Which of the crystals of space group I-42m has the wanted maximum zone-centre phonon frequency without LO shift

Among 9 crystals of space group I-42m, one with a maximum zone-centre phonon frequency without LO shift of 224 cm⁻¹ is sought, within 8 cm⁻¹. The maximum zone-centre phonon frequency without LO shift comes from PET-OMat-S+D3(BJ) runs in UPET, one candidate after the other. Below is the mean nearest-neighbour distance for each candidate, as found in earlier calculations.

```
candidate   mean nearest-neighbour distance (Å)
CdCu2SnTe4                               2.6249
CdCu2SnSe4                               2.4582
Li2CdSnS4                                2.4050
ZnCu2GeTe4                               2.5638
TlAgHg2Te4                               2.7963
Ga2CdGeAs4                               2.4763
Ga2CdSiAs4                               2.4234
CdAu2SnS4                                2.4737
Ga2CdSnAs4                               2.5209
```

Earlier results for crystals of space group I-42m show that those with a larger mean nearest-neighbour distance mostly have a lower maximum zone-centre phonon frequency without LO shift. This guides the choice of candidate.

1. The first candidate is Ga2CdSiAs4, with a maximum zone-centre phonon frequency without LO shift of 386 cm⁻¹.
2. Since the value is too high, CdCu2SnTe4 is tried next for its larger mean nearest-neighbour distance of 2.6249 Å. It gives 190 cm⁻¹.
3. A straight line through the last two results puts the target at a mean nearest-neighbour distance of about 2.5899 Å. ZnCu2GeTe4 comes nearest among those left, at 2.5638 Å, and gives 226 cm⁻¹.

That matches 224 cm⁻¹ within the tolerance. The search stops after three runs.